Finding the pressure that gives Cd3Te2Se (Imm2) a chosen lattice parameter c

The aim is to find the pressure that brings the lattice parameter c of Cd3Te2Se (Imm2) to 6.1886 Å within 0.0100 Å. We calculate this with Stillinger-Weber in LAMMPS 22 Jul 2025. We compute this quantity only at 0, 2, 4 and 8 GPa.

The first run, at 0 GPa, gives 6.3494 Å. With the current value too high, we turn to 2 GPa, because pressure usually shortens the lattice parameters. This run yields 6.2660 Å.

The straight line through the two most recent points crosses the target at roughly 3.9 GPa. Running at 4 GPa, as close as the settings allow, gives 6.1941 Å. This result lies within the tolerance, and the search ends.